The aim is to find, among 10 crystals of space group Pmmm that contain oxygen, one with a density of 4.9 g/cm³ within 0.2 g/cm³. Candidates are calculated one by one using PBE in the unnamed plane-wave code.

Below, the candidates are listed together with their mean atomic mass, which is known beforehand.

| candidate | mean atomic mass (u) |
|---|---|
| AlO2 | 19.7 |
| MgO | 20.2 |
| InCd3O | 93.6 |
| LaNb2O2 | 71.3 |
| Si4O | 25.7 |
| SnO3 | 41.7 |
| TiHO | 21.6 |
| MgCd3O4 | 53.2 |
| KHfO2 | 62.4 |
| MgCd5O6 | 56.9 |

The choice of candidate is guided by earlier results for crystals of space group Pmmm that contain oxygen: in these, the mean atomic mass and density mostly rise together, so a higher mean atomic mass points to a higher density. We begin with InCd3O, which gives 6.9 g/cm³. The result lies above the target. We therefore move to a lower mean atomic mass and try LaNb2O2 (71.3 u), which gives 5.0 g/cm³. This crystal meets the target of 4.9 g/cm³, which concludes the search after two runs.